Which share of P replaced by Sb gives Al3In3As2P4 (Cm) a lattice parameter b of 4.2326 Å, within 0.0100 Å? Runs with MACE-MPA-0+D3(BJ) in MACE 0.3.16 are used to find it. Runs are available only at 0, 25, 50, 75 and 100 %.

The first setting is 25 %. It gives 4.1280 Å. The result is too low. To learn the direction, a second run is made at 0 %. It gives 4.0631 Å. A linear estimate from the last two runs puts the target near 65 %. The closest setting is 75 %, which gives 4.2290 Å. This value lies close enough to the target of 4.2326 Å. The search is complete.